One at a time, candidates from 13 crystals of space group P6_3/mmc are calculated with PET-OMAD-S in UPET, until one shows a shear modulus of 13.7 GPa within 2.0 GPa. The following values of mean nearest-neighbour distance come from earlier calculations on the candidates.

| candidate | mean nearest-neighbour distance (Å) |
|---|---|
| GaInS3 | 2.4493 |
| BaAgBi | 3.1117 |
| SrAgP | 2.7582 |
| InGeB | 2.4536 |
| AlInS3 | 2.4181 |
| LaRu3SiGe | 2.5853 |
| NbMoN2 | 2.1615 |
| SiSn | 2.4714 |
| BaLiBi | 3.1310 |
| K3P | 3.2621 |
| Na3As | 2.9428 |
| Sn2CS | 2.5317 |
| SrAl2P2 | 2.5544 |

Earlier results for crystals of space group P6_3/mmc show that those with a larger mean nearest-neighbour distance mostly have a lower shear modulus. This guides the choice of the next candidate.

The first candidate is SrAl2P2, with a shear modulus of 45.0 GPa. The result is above the target. The next candidate, SrAgP, has a larger mean nearest-neighbour distance of 2.7582 Å and gives 39.2 GPa. Too high, so Na3As is tried next, with a larger mean nearest-neighbour distance of 2.9428 Å. Its result is 13.9 GPa. Na3As meets the target with 13.9 GPa. The search took three runs.